### Which of the crystals of space group R-3m reaches the target minimum direct gap

The target is a minimum direct gap of 7.34 eV, within 0.30 eV, among 10 crystals of space group R-3m. We evaluate the candidates singly with G0W0@PBE in ABINIT. The crystal structures stem from an earlier PBEsol relaxation. The table lists the mean atomic mass of each candidate, which is already known.

```
candidate  mean atomic mass (u)
ScGaN2                     35.7
Cu2Se                      68.7
CsICl2                     82.7
MgO2                       18.8
NaClF2                     24.1
ScAlN2                     25.0
RbClF2                     39.7
Cu3AgO2                    55.1
Cu2O                       47.7
Cu2S                       53.1
```

Among crystals of space group R-3m, a higher mean atomic mass mostly goes with a smaller minimum direct gap, according to earlier results. The search uses this to pick the next candidate.

The search starts with CsICl2 and yields 4.77 eV. The result falls short of the target. We therefore pick Cu2Se, whose mean atomic mass is lower at 68.7 u, and obtain 0.40 eV. The result for Cu2Se moves away from the target, against the rule of thumb, so the mean atomic mass is not all that counts. The search goes on. Since the value lies below the target, we choose a lower mean atomic mass and calculate NaClF2 (24.1 u), which gives 7.24 eV. That matches the target of 7.34 eV, and the search stops after three runs.